The task is to find the share of Si replaced by Ga at which V3Si (Pm-3n) has a lattice parameter a of 4.7919 Å, to within 0.0040 Å, using calculations with PBE in Quantum ESPRESSO. The set of possible settings is fixed: runs can be made at 0, 25, 50, 75 and 100 %, but not at any other value.

We begin with a run at 25 %, which gives 4.7245 Å. Because the result is too low and a single run says nothing about the direction, we add a run at 50 %. The result is 4.7443 Å. That moved us towards the target without reaching it, so the next run is further on, at 75 %. It gives 4.7701 Å. If we draw a straight line through the two most recent results, it meets the target near 96 %. We therefore run at 100 %, the closest setting we can use, and get 4.7894 Å. This result is within the tolerance, which completes the search.